### Crystals of space group R3m that contain carbon: screening by density

The question here is which of the 9 crystals of space group R3m that contain carbon comes to a density of 4.52 g/cm³, to within 0.20 g/cm³. Calculations are done one candidate at a time, with PET-OMAD-S in UPET. The candidates and their previously known mean atomic mass are listed here.

| candidate | mean atomic mass (u) |
|---|---|
| Ge2Pb5C3 | 121.73 |
| Si3GeSnC3 | 38.95 |
| Si3Sn2C5 | 38.17 |
| Si6GeC7 | 23.23 |
| Si3Ge2C5 | 28.96 |
| Ta2V2SiC3 | 65.99 |
| Si3Pb2C5 | 55.87 |
| Si7C | 26.08 |
| Si3Ge2Sn2C3 | 50.30 |

Earlier results for crystals of space group R3m that contain carbon show that those with a higher mean atomic mass mostly have a higher density, and this guided the choice of candidates.

A first calculation for Si3Ge2Sn2C3 returns 5.03 g/cm³. As the result exceeds the target, the next candidate has a lower mean atomic mass. Si3GeSnC3 (38.95 u) yields 4.64 g/cm³. The search ends with this crystal, whose result is within the tolerance.